Using PBE in CP2K, we calculate the mean nearest-neighbour distance of candidates from a set of 13 crystals of space group C2/m, one at a time, until one lies within 0.05 Å of 1.88 Å.

Before starting, here is the mean atomic mass of every candidate, taken as known.

| candidate | mean atomic mass (u) |
|---|---|
| Hf6C5 | 102.82 |
| TaGa6W | 97.89 |
| TaNbN2 | 75.47 |
| Hf4SnO10 | 66.18 |
| RbKLa2Se4 | 89.78 |
| Sc2Si2O7 | 23.46 |
| TaNbGa6 | 86.52 |
| TaW7 | 183.48 |
| Mn2SeS | 55.23 |
| Zr3HfS8 | 59.05 |
| Ge4Sn3Te7 | 109.99 |
| FeWB8 | 32.62 |
| ScInO3 | 41.55 |

We can use a trend from earlier results here. For crystals of space group C2/m, those with a higher mean atomic mass mostly also have a larger mean nearest-neighbour distance. First we calculate TaGa6W and get 2.70 Å. That is too high, so we move to a crystal with a lower mean atomic mass: Sc2Si2O7, at 23.46 u. It gives 1.72 Å. Fitting a straight line to the last two results gives a mean atomic mass of about 35.61 u. The best match left is FeWB8 (32.62 u), which comes out at 1.81 Å. Too low. We pick ScInO3, whose mean atomic mass is higher at 41.55 u, and obtain 2.07 Å. The search stops here with no hit. Judging from the results and the selection rule, the mean atomic mass of the wanted crystal should lie between 32.62 u and 41.55 u, and no candidate left on the list has a mean atomic mass in that window. For reference, the nearest value came from FeWB8: 1.81 Å.